Minimum direct gap of Ba2TlPCl2 (P-6m2) as a function of strain along [1-100] under uniaxial stress

At which strain along [1-100] under uniaxial stress does Ba2TlPCl2 (P-6m2) reach a minimum direct gap of 2.017 eV, within 0.005 eV? This is determined by calculations with GLLB-SC in GPAW 26.7.0. Crystal structures were relaxed with r2SCAN before these calculations. The data set contains runs at -2.25, -1.5, -0.75 and 0 % and at no other settings.

The search starts at 0 %, which gives 2.034 eV. −1.5 % is run second. The first run used an extreme setting and gave too high a value, which leaves only settings on one side. The value for −1.5 % is 1.986 eV. Fitting a straight line to the last two results puts the target near −0.53 %. The run at −0.75 %, the closest available setting, gives 2.019 eV. This is within the tolerance, and the search ends.